## Tuning the band gap of WTeSe (P-6m2) through the biaxial strain in the (0001) plane

We now ask at which biaxial strain in the (0001) plane the band gap of WTeSe (P-6m2) reaches 0.508 eV, to within 0.020 eV, and we answer this with calculations using r2SCAN+D3(BJ) in the unnamed code. We should keep in mind that runs are possible only at -1.5, -0.75, 0, +0.75 and +1.5 %.

We begin at 0 %, where the calculation yields 0.617 eV. The value is above the target, but from one run alone we cannot tell in which direction to go. A second run at +0.75 % gives 0.521 eV. That falls within the tolerance, so no further runs are needed, and the search is complete after two runs.